### Selecting, from crystals of space group P-6m2, a crystal of given phonon-limited resistivity at 300 K

Among 10 crystals of space group P-6m2, one with a phonon-limited resistivity at 300 K of 26 μΩ cm within 1 μΩ cm is sought. Candidates are calculated one after the other with r2SCAN using the unnamed plane-wave code.

The following table lists the Drude plasma energy of the candidates, taken from earlier calculations.

```json
[
  {"candidate": "W2SiGe", "Drude plasma energy (eV)": 3.722},
  {"candidate": "CuRu5", "Drude plasma energy (eV)": 6.742},
  {"candidate": "W2MoC3", "Drude plasma energy (eV)": 3.493},
  {"candidate": "Mo2AsP", "Drude plasma energy (eV)": 5.249},
  {"candidate": "Nb2VCN2", "Drude plasma energy (eV)": 3.749},
  {"candidate": "Mo2SiP", "Drude plasma energy (eV)": 4.439},
  {"candidate": "TaVN2", "Drude plasma energy (eV)": 2.733},
  {"candidate": "Ti2CN", "Drude plasma energy (eV)": 4.304},
  {"candidate": "Zn3Pt", "Drude plasma energy (eV)": 7.091},
  {"candidate": "RuMoGe", "Drude plasma energy (eV)": 4.855}
]
```

In selecting candidates, use is made of the observation, based on earlier results for crystals of space group P-6m2, that a higher Drude plasma energy is mostly associated with a lower phonon-limited resistivity at 300 K.

As the first candidate, RuMoGe is calculated, yielding a phonon-limited resistivity at 300 K of 14 μΩ cm.

The result is below the target, which points to a crystal with a lower Drude plasma energy. For TaVN2, with a Drude plasma energy of 2.733 eV, the value obtained is 27 μΩ cm.

This crystal is therefore the one that was sought, and the search ends after two runs.